## On the share of S replaced by Te required for a given mean nearest-neighbour distance of W2SnSe2S4 (single layer)

Which share of S replaced by Te brings the mean nearest-neighbour distance of W2SnSe2S4 (single layer) to 2.55 Å, within 0.01 Å? Calculations with MACE-MPA-0 in MACE 0.3.16 can answer this. It should be said that the calculations are restricted to 0, 25, 50, 75 and 100 %.

At 75 %, the calculation gives 2.60 Å.

Too high, but with only one run the direction is unknown. A run at 50 % gave 2.55 Å.

That is close enough to the target of 2.55 Å, and the search concludes after two runs.